We want to find the pressure that brings the mean nearest-neighbour distance of TaNbSi2 (R-3m) to 2.47 Å, within 0.01 Å. The mean nearest-neighbour distance is calculated with PET-MAD-S 1.6, using UPET. Runs are possible at 0, 5, 10 and 20 GPa and at no other setting.

At 0 GPa, the first calculation gives 2.55 Å. So far the result is too high. It is known that pressure usually brings the atoms closer together, and this points to 10 GPa as the next setting. That run gives 2.51 Å. A straight line through the last two runs reaches the target at about 20.0 GPa. The nearest available setting is 20 GPa, which gives 2.47 Å. This meets the tolerance, and no further runs are needed.